You want to know what biaxial strain in the (0001) plane brings the band gap of CdGeO3 (R-3c) to 2.522 eV, give or take 0.030 eV. I find out with HSE06@PBE in GPAW 26.7.0. These values use structures that I first relax with PBEsol. The available runs cover -2, -1, 0, +1 and +2 %, with nothing in between.

At 0 %, the first run comes out at 2.692 eV.

That is too high, and one run does not tell me which way to go, so I make a second run at -1 %. It gives 2.848 eV.

A straight line through the last two results points to about +1.1 %. I run +1 %, the closest setting available, and it gives 2.526 eV.

That result is close enough to 2.522 eV, and the search ends after three runs.